Goal: find the strain along [100] under uniaxial stress at which the maximum zone-centre phonon frequency without LO shift of GaInO3 (Cmc2_1) reaches 675.17 cm⁻¹, within 0.70 cm⁻¹. We run rVV10 calculations in the unnamed plane-wave code. The setup allows runs at -1.5, -0.75, 0, +0.75 and +1.5 % and at no other settings.

We start at 0 % and get 667.75 cm⁻¹. Below target, direction unknown. Second run at +0.75 %: 664.04 cm⁻¹. We fit a straight line to the last two runs, which hits the target near -1.50 %. The run at -1.5 %, closest to that, gives 674.92 cm⁻¹. That is within the tolerance. The search takes three runs in total.